### Locating the share of K replaced by Cs at which KS (P-62m) attains a target density

Calculations with r2SCAN, performed in VASP, are used to determine the share of K replaced by Cs at which the density of KS (P-62m) equals 3.23 g/cm³ to within 0.07 g/cm³. Within this study, a crystal can be evaluated at 0, 16.7, 50, 83.3 and 100 % only.

The first run, at 16.7 %, gives 2.25 g/cm³.

This is below the target, and a single run does not show in which direction to move. A second run is therefore made at 83.3 %, giving 3.21 g/cm³. This agrees with the target of 3.23 g/cm³ within the tolerance, and the search ends after two runs.